Among 14 crystals that contain zinc, which one has a maximum zone-centre phonon frequency without LO shift close to 284.7 cm⁻¹? We accept anything within 10.0 cm⁻¹. Each run is a PBE calculation in VASP.

From earlier calculations, we already know the mean nearest-neighbour distance of each candidate. Here they are.

| candidate | structure | mean nearest-neighbour distance (Å) |
|---|---|---|
| ZnCdSe2 | Pmn2_1 | 2.53 |
| Mg3Zn2CdS6 | P3m1 | 2.42 |
| MgZnHgTe3 | P3m1 | 2.76 |
| MgZnO2 | Cmmm | 1.97 |
| ZnBeS2 | P3m1 | 2.18 |
| MgZn2TeS2 | Imm2 | 2.45 |
| Zn2RhRu | Heusler | 2.62 |
| Mg2Zn3O5 | Cm | 1.99 |
| MgZn2Se3 | P3m1 | 2.50 |
| Mg3ZnSe4 | Pm-3m | 2.74 |
| TiZnNi2 | Pmmm | 2.56 |
| MgZnS2 | P-4m2 | 2.39 |
| ZnCd2S3 | P3m1 | 2.46 |
| HfZn2 | cubic Laves | 2.75 |

Earlier results for crystals that contain zinc show a trend. Those with a larger mean nearest-neighbour distance mostly have a lower maximum zone-centre phonon frequency without LO shift. We use this to guide the choice.

Take Mg3Zn2CdS6 first. It gives 393.5 cm⁻¹. Above target. We go to Zn2RhRu, with its larger mean nearest-neighbour distance of 2.62 Å, and get 224.2 cm⁻¹. Draw a straight line through the last two results. It puts the target at a mean nearest-neighbour distance of about 2.55 Å. Of the crystals left, TiZnNi2 comes nearest, at 2.56 Å. It gives 278.1 cm⁻¹. This meets 284.7 cm⁻¹ within the tolerance. So the search has found its crystal.